Matching of a target product of resistivity and mean free path within a set of crystals of space group Fd-3m

Which of 9 crystals of space group Fd-3m has a product of resistivity and mean free path of 6.50 ×10⁻¹⁶ Ω m², to within 0.40 ×10⁻¹⁶ Ω m², is determined by calculating one candidate after another with r2SCAN in the unnamed code. Earlier calculations provide the volume per atom of every candidate, as summarised in the table below.

```
candidate	volume per atom (Å³)
LiCd	18.57
NaAu	19.72
NaIn	24.59
WMo	15.78
TiW	16.04
LiZn	14.17
TaW	16.76
VW	14.57
NaPd	17.73
```

Among crystals of space group Fd-3m, earlier results indicate that the product of resistivity and mean free path is mostly larger where the volume per atom is larger. This trend was used in selecting candidates. The first candidate is VW, for which a product of resistivity and mean free path of 5.78 ×10⁻¹⁶ Ω m² is obtained. As the value falls short of the target, a candidate with a larger volume per atom is chosen, namely TiW (16.04 Å³), which yields 5.09 ×10⁻¹⁶ Ω m². For TiW, the deviation from the target increased rather than decreased, indicating that the volume per atom does not fully account for the result. The search proceeds nonetheless. Since the value is too low, the search moves to a larger volume per atom. For TaW, with 16.76 Å³, 6.42 ×10⁻¹⁶ Ω m² is obtained. As this value lies within the tolerance of the target, the search among the crystals was concluded with this candidate.